# Finding the pressure that gives BaTi2PbO6 (Amm2) a target lattice parameter c

The aim is to find the pressure at which BaTi2PbO6 (Amm2) has a lattice parameter c of 5.623 Å (tolerance 0.010 Å). Calculations were run with PET-OMat-S in UPET. The available settings are limited to 0, 3, 6 and 9 GPa.

Run 1 is at 0 GPa and gives 5.873 Å. The current value is too high, and pressure usually shortens the lattice parameters. The search therefore continued with 6 GPa, which produced 5.680 Å. On a straight-line estimate the target falls at about 7.8 GPa, so the next run is at the nearest setting, 9 GPa. It gives 5.621 Å. This meets the target within the tolerance, and the search finished after three runs.